# Search over pressure for a given change in volume per atom in MgO (wurtzite)

This section looks for the pressure at which the change in volume per atom of MgO (wurtzite) is -7.52 %, within 0.10 %. All runs use PBEsol in VASP 6.6.1. The accessible settings are limited to 1.5, 3, 4.5 and 6 GPa, and no intermediate values can be run.

The first run, at 3 GPa, gives -8.54 %. This is too low, and one run does not show which way to go, so a second run is made at 1.5 GPa. It gives -7.53 %. That result lies within the tolerance, so the search stops here after two runs.